The question is at which share of Al replaced by In the mean nearest-neighbour distance of Al4GaSb5 (Imm2) reaches 2.7681 Å, within 0.0050 Å. I answered it with calculations using PBE+D4 in CP2K 2026.2. Keep in mind that calculations could only be done for 0, 25, 50, 75 and 100 %.

At 0 %, the first calculation comes out at 2.6631 Å.

With the first run at the end of the range already too low, the search could only move one way. Running 25 % gave 2.6771 Å.

Still short of the target after a step the right way, so the run goes on to 75 %. It gives 2.7190 Å.

Since the change was in the right direction but too small, 100 % comes next, with 2.7684 Å.

That is within tolerance of the target, so the search stops here.

Here are all the runs described above, in the order I made them:

```
share replaced (%)  mean nearest-neighbour distance (Å)
0                                                2.6631
25                                               2.6771
75                                               2.7190
100                                              2.7684
```